Among 15 crystals of four elements, one with a bulk modulus of 102.9 GPa is wanted, to within 6.0 GPa. The bulk modulus is obtained for each candidate in turn with MACE-MPA-0+D3(BJ), using MACE 0.3.16. Previous calculations give the formation energy for each of the candidates. These values are set out in the table that follows.

| candidate | structure | formation energy (eV/atom) |
|---|---|---|
| Sc2AlInN4 | Pmmm | -1.28 |
| InAgTeS | P1 | -0.31 |
| Be2SiGeAs4 | I-4 | -0.17 |
| KScTi2O6 | P4/mmm | -3.01 |
| CdPbSeS | R3m | -0.59 |
| LaIn2SbO6 | P-3m1 | -2.10 |
| SiSn2PbO8 | C2 | -1.80 |
| K2PtI3Br | Amm2 | -1.20 |
| LaTaSn2O6 | R-3 | -2.51 |
| Mg2GeSnO6 | R3 | -2.32 |
| GaB3PN3 | Cm | -0.41 |
| SrZr2PbO6 | Pmm2 | -3.04 |
| Ga8GeSnO16 | P-1 | -2.03 |
| TaNbAl2O8 | Cm | -3.04 |
| Al2Ga3As4P | R3m | -0.38 |

For crystals of four elements, previous results indicate that the formation energy and the bulk modulus tend to move in opposite directions, a higher formation energy mostly accompanying a lower bulk modulus. The next candidate is chosen with this in mind. Beginning with Ga8GeSnO16, the result is 146.5 GPa. Since the result exceeds the target, K2PtI3Br is chosen next for its higher formation energy of -1.20 eV/atom. Its value is 11.6 GPa. The last two results, taken on a straight line, point to a formation energy of about -1.76 eV/atom. Of those still untried, SiSn2PbO8 (-1.80 eV/atom) lies closest, and it gives 101.0 GPa. This is the crystal sought, as its value is close enough to 102.9 GPa.